Using UPET 0.3.1 with PET-OMat-S, the minimum optical phonon frequency is calculated for one candidate at a time, to find which of 11 crystals of space group Cm has a value of 51.40 cm⁻¹, within 4.00 cm⁻¹.

The table below lists the bulk modulus of each candidate, taken from earlier calculations.

```
candidate,bulk modulus (GPa)
AlGa5As2P4,71.0
ZrCr4Mo3N8,274.0
MgZnCd2S4,56.3
Ga5InAs2P4,65.6
Si6GeSnC4,133.1
Ga2In2SbP3,56.2
NiCuRu2,223.3
TaCr5N6,336.0
Si2GeSn5,43.8
Nb3CrC2N2,293.2
Co3Ni3Pd4,173.9
```

Earlier results for crystals of space group Cm show that those with a higher bulk modulus mostly also have a higher minimum optical phonon frequency. This was used to guide the choice of candidates.

1. The first calculation is for Si2GeSn5 and gives 36.80 cm⁻¹.
2. This is too low, so the next candidate has a higher bulk modulus: AlGa5As2P4, with 71.0 GPa. It gives 62.70 cm⁻¹.
3. The last two results give a straight line. The target lies at a bulk modulus of about 59.1 GPa. Of the candidates left, MgZnCd2S4 is closest (56.3 GPa). It gives 50.39 cm⁻¹.

The result is within the tolerance, which means this crystal is the answer, found after three runs.